A wanted effective hole mass within a set of crystals that contain indium

Which of these 8 crystals that contain indium has an effective hole mass of 0.21 mₑ, within 0.01 mₑ? We calculate the effective hole mass with PBE in GPAW 26.7.0, one candidate at a time. Keep in mind that the structures were not relaxed with the same method: the relaxation was done with PBE+D3(BJ).

The table below lists the minimum direct gap of each candidate, taken from earlier calculations.

| candidate | structure | minimum direct gap (eV) |
|---|---|---|
| GaIn3Se3S | P3m1 | 0.403 |
| In4Se3S | P3m1 | 0.447 |
| GaInSeS | R3m | 0.775 |
| Ga2InSe2S | Cm | 0.792 |
| GaInSe2 | R3m | 0.343 |
| GaInS2 | P-3m1 | 1.003 |
| Ga3InSe2S2 | Pm | 0.972 |
| Ga3InSe3S | P3m1 | 0.556 |

Among crystals that contain indium, a larger minimum direct gap has mostly gone with a larger effective hole mass in earlier results. This tells us where to look first. The search starts at GaIn3Se3S, and the effective hole mass we obtain is 0.16 mₑ. The result is below the target, so the next candidate should have a larger minimum direct gap. We take Ga3InSe3S, whose minimum direct gap is 0.556 eV, and get 0.20 mₑ. The calculation for Ga3InSe3S gives 0.20 mₑ, which meets the target. In all, the search took two runs.